Which of 12 crystals of four elements has an effective electron mass of 0.27 mₑ, within 0.02 mₑ? To answer this, the effective electron mass was calculated one candidate at a time using PBE in GPAW 26.7.0. From earlier calculations, the minimum direct gap is available for every candidate, as shown in the following table.

```json
[
  {"candidate": "ZrSnPb2O6", "structure": "R3m", "minimum direct gap (eV)": 2.94},
  {"candidate": "Zn2Al3InO8", "structure": "Cm", "minimum direct gap (eV)": 2.12},
  {"candidate": "Li2NbSbO6", "structure": "R-3", "minimum direct gap (eV)": 2.90},
  {"candidate": "Cd6TeSe2S3", "structure": "P31m", "minimum direct gap (eV)": 0.52},
  {"candidate": "SiSn2CO8", "structure": "C2", "minimum direct gap (eV)": 2.52},
  {"candidate": "Rb3NaMg4F12", "structure": "Im-3m", "minimum direct gap (eV)": 6.67},
  {"candidate": "MgBeCd2Te4", "structure": "Cm", "minimum direct gap (eV)": 1.29},
  {"candidate": "Cs2Sn2I3Cl3", "structure": "Pmmm", "minimum direct gap (eV)": 0.32},
  {"candidate": "Zn6TeCN2", "structure": "Pmn2_1", "minimum direct gap (eV)": 0.62},
  {"candidate": "In2Ag4BrCl5", "structure": "P3m1", "minimum direct gap (eV)": 1.46},
  {"candidate": "RbSnIBr2", "structure": "P4/mmm", "minimum direct gap (eV)": 0.33},
  {"candidate": "ZrTiGe2O6", "structure": "P4/mmm", "minimum direct gap (eV)": 1.48}
]
```

Earlier results for crystals of four elements show that those with a larger minimum direct gap mostly also have a larger effective electron mass, and this trend was used to guide the choice of candidates.

The search begins with Li2NbSbO6, for which the calculation gives 0.68 mₑ. Since the result is too high, I chose a crystal with a smaller minimum direct gap next, namely Cs2Sn2I3Cl3 (0.32 eV), and it gives 0.09 mₑ. A straight line through the last two results puts the target at a minimum direct gap of about 1.11 eV. Of the remaining candidates, MgBeCd2Te4 comes closest with 1.29 eV, and it gives 0.12 mₑ. The value is below the target, so the search moves to a candidate with a larger minimum direct gap. This is SiSn2CO8, whose minimum direct gap is 2.52 eV, and it gives 0.57 mₑ. According to a straight line through the last two results, a minimum direct gap of about 1.70 eV should meet the target. The closest of the remaining crystals is ZrTiGe2O6, with 1.48 eV, which gives 0.27 mₑ. This value is sufficiently close to the target, so this crystal is the one the search was aiming for.